This report follows a search among 10 films with (100) faces that contain oxygen. The target is an electron affinity of 3.1 eV within 0.1 eV, and we calculate each candidate with revPBE in SIESTA. The crystal structures come from an earlier relaxation with PBE. For each candidate, the band gap is already known from earlier calculations:

```
candidate        crystal structure    film  band gap (eV)
NbAlO4(100)                   C2/m  11.7 Å            3.2
SiGeN2O(100)                  P2_1   4.8 Å            2.7
ZnSiO3(100)                   C2/m  10.0 Å            1.7
SrZrTiPbO6(100)                I-4   5.7 Å            3.3
TaVO5(100)                  Pmn2_1   5.6 Å            1.5
ZrO2(100)                   Pca2_1   5.3 Å            3.8
AlGaO3(100)                   C2/m  10.4 Å            2.5
ZrHfO4(100)                  I-4m2   8.0 Å            3.9
HfO2(100)                 P4_2/nmc   3.6 Å            4.0
SiGeO4(100)                   Cmmm   6.1 Å            3.0
```

The search relies on earlier results for films with (100) faces that contain oxygen, in which a larger band gap mostly comes with a smaller electron affinity.

The first candidate is HfO2(100), and its electron affinity comes out at 2.0 eV.

Too low. We therefore turn to NbAlO4(100), whose band gap is smaller at 3.2 eV, and obtain 4.2 eV.

A linear estimate from the last two results suggests a band gap of roughly 3.6 eV. The closest remaining candidate is ZrO2(100), with 3.8 eV, whose calculation yielded 3.1 eV.

This is the crystal in question, and the search ends after three runs.